Finding the biaxial strain in the (010) plane that gives ZrHfSn2Se8 (C2) a chosen density

Which biaxial strain in the (010) plane gives ZrHfSn2Se8 (C2) a density of 5.20 g/cm³, within 0.01 g/cm³? We answer this with PBEsol calculations in VASP. The answer has to come from a fixed set of settings, because runs are possible only at -3, -2, -1 and 0 %.

We begin at -2 %, which gives 5.31 g/cm³. The value so far is too high. Since stretching a crystal usually lowers its density, we move to 0 %, which gives 5.20 g/cm³. The result matches 5.20 g/cm³ within the tolerance, which ends the search.